Which of the crystals of three elements reaches the target minimum direct gap

The target is a minimum direct gap of 1.48 eV, within 0.10 eV, among 8 crystals of three elements. We evaluate the candidates singly with r2SCAN in VASP.

For every candidate, we know the mean atomic mass in advance, as the table shows.

```json
[
  {"candidate": "AlBiO3", "structure": "Imma", "mean atomic mass (u)": 56.79},
  {"candidate": "HgPbTe2", "structure": "P3m1", "mean atomic mass (u)": 165.75},
  {"candidate": "Si3GeO8", "structure": "Cmmm", "mean atomic mass (u)": 23.74},
  {"candidate": "LaSc3O6", "structure": "Imm2", "mean atomic mass (u)": 36.98},
  {"candidate": "BaHgO2", "structure": "R-3m", "mean atomic mass (u)": 92.48},
  {"candidate": "CaZnO2", "structure": "P-6m2", "mean atomic mass (u)": 34.36},
  {"candidate": "K3TaO8", "structure": "I-42m", "mean atomic mass (u)": 35.52},
  {"candidate": "Sr3SiO", "structure": "Imma", "mean atomic mass (u)": 61.39}
]
```

Among crystals of three elements, a higher mean atomic mass mostly goes with a smaller minimum direct gap, according to earlier results. The search uses this to pick the next candidate.

We begin with LaSc3O6, which gives 4.14 eV. Too high. The next candidate, BaHgO2, has a higher mean atomic mass (92.48 u) and yields 3.08 eV. Since the value lies above the target, we choose a higher mean atomic mass and calculate HgPbTe2 (165.75 u), which gives 0.70 eV. After three runs, the search ends without a match. The results so far and the search rule place the mean atomic mass of the wanted crystal between 92.48 u and 165.75 u, yet none of the untried candidates falls in that range. The closest result belongs to HgPbTe2, at 0.70 eV.